### Finding the biaxial strain in the (10-10) plane at which GaN (wurtzite) attains a chosen mean nearest-neighbour distance

The aim here is to find at which biaxial strain in the (10-10) plane the mean nearest-neighbour distance of GaN (wurtzite) comes to 1.942 Å, within 0.001 Å. I answer this with PET-OMAD-S+D3(BJ) calculations in UPET. Calculations can be carried out only at the following settings: 0, +0.8, +1.6 and +2.4 %.

My first run used 0 % and gave a value of 1.935 Å. The value obtained so far was too low. Since stretching a crystal usually moves its atoms apart, I chose +1.6 % as the next setting, which gave 1.942 Å. I consider the search complete at +1.6 %, where I obtain 1.942 Å. In all, it required two runs.